The question is which pressure gives Cs2HgPbBr6 (P4/mmm) a mean nearest-neighbour distance of 3.037 Å, allowing a deviation of 0.008 Å. I answer it with SevenNet, at the SevenNet-0 level. Calculations can be done at 0, 1.5, 3 and 6 GPa and at no other settings.

A first calculation at 0 GPa yields 3.093 Å.

So far the result is too high. It is known that pressure usually brings the atoms closer together. This points me to 1.5 GPa, and that run gives 3.039 Å. The result falls inside the tolerance, and I stop the search at this point.